The aim is to find, among 13 crystals that contain oxygen, a crystal whose shear modulus is 73.65 GPa within 3.00 GPa. We use PBE in VASP and calculate one candidate at a time.

Earlier calculations give the formation energy for every candidate, as listed here.

<table>
<tr><th>candidate</th><th>structure</th><th>formation energy (eV/atom)</th></tr>
<tr><td>Mg3Zn2O5</td><td>Immm</td><td>-2.156</td></tr>
<tr><td>Si2GeSnO8</td><td>Cmmm</td><td>-2.024</td></tr>
<tr><td>InCu3O2</td><td>R-3m</td><td>-0.461</td></tr>
<tr><td>Li2Ag2SO</td><td>Immm</td><td>-0.858</td></tr>
<tr><td>BaCaHf2O6</td><td>P4/mmm</td><td>-3.317</td></tr>
<tr><td>Ba2SnPbO6</td><td>P4/mmm</td><td>-1.912</td></tr>
<tr><td>Rb2Sn2O5</td><td>P4/mmm</td><td>-1.445</td></tr>
<tr><td>InCu2BiO4</td><td>P2/m</td><td>-0.997</td></tr>
<tr><td>LiScBi2O7</td><td>C2</td><td>-1.519</td></tr>
<tr><td>CaO</td><td>rock salt</td><td>-2.967</td></tr>
<tr><td>KNaSb2O6</td><td>R3</td><td>-1.629</td></tr>
<tr><td>CdPdO2</td><td>Pmna</td><td>-0.734</td></tr>
<tr><td>InCu7O4</td><td>C2/m</td><td>-0.433</td></tr>
</table>

For crystals that contain oxygen, earlier results suggest that as the formation energy rises, the shear modulus tends to fall. That helps in choosing which candidate to try. Our first choice is Si2GeSnO8, with a result of 136.69 GPa. We need a lower value, so we choose InCu3O2 with its higher formation energy of -0.461 eV/atom. It gives 8.42 GPa. From the last two results, a linear estimate suggests a formation energy of about -1.256 eV/atom. We take Rb2Sn2O5, the nearest remaining crystal at -1.445 eV/atom, and get 35.20 GPa. Too low, so we pick a lower formation energy. For Ba2SnPbO6, with -1.912 eV/atom, we get 72.45 GPa. This crystal is the one we were looking for.